For CaTe (rock salt), the pressure is sought at which the lattice parameter a comes to 6.2835 Å within 0.0030 Å. The runs use SevenNet-0+D3(BJ) in SevenNet. Calculations are available only at the following settings: 0, 0.5, 1 and 1.5 GPa.

The first run, at 0 GPa, gives 6.3041 Å. The value so far is too high. Since pressure usually shortens the lattice parameters, the next run uses 0.5 GPa, which gives 6.2823 Å. This is within the tolerance, which ends the search after two runs. An interpolation between the runs gives about 0.472 GPa for exactly 6.2835 Å.